## Target band gap of Ge (P6_3/mmc): scan over thickness of a hydrogen-capped film with (11-20) faces

The task was to find the thickness of a hydrogen-capped film with (11-20) faces at which the band gap of Ge (P6_3/mmc) reached 1.7 eV, within 0.1 eV. This was answered with calculations using r2SCAN in VASP 6.6.1. Only the settings 4, 6, 8 and 10 Å were accessible to the calculations.

We started at 4 Å, which gave 3.1 eV.

The first result, obtained at the end of the available range, was too high. Only one direction was left to search, and 6 Å was tried next. It gave 2.2 eV.

The change was in the right direction but too small, so we went on to 8 Å and obtained 1.7 eV.

The value fell within the tolerance around the target of 1.7 eV, which ended the search.

Each run described above appears in the table that follows, in the order in which it was carried out.

```
thickness (Å)  band gap (eV)
4                        3.1
6                        2.2
8                        1.7
```